The aim is to find the biaxial strain in the (0001) plane at which the strain normal to the plane of In2CuSnO6 (P-6m2) reaches -0.9 %, within 0.2 %. This is determined by calculations with MACE-MPA-0 in MACE. Runs can be carried out at -1.6, -0.8, +0.8 and +1.6 % and at no other settings.

The first run, at -1.6 %, gave 1.9 %.

As the result is too high and a crystal that is stretched in a plane usually gets thinner across it, the search was moved accordingly. With -0.8 %, 0.9 % was obtained.

A straight line through the last two runs reaches the target at about +0.64 %. The nearest available setting, +0.8 %, gave -0.9 %.

The target of -0.9 % is thereby met within the tolerance, and the search was stopped.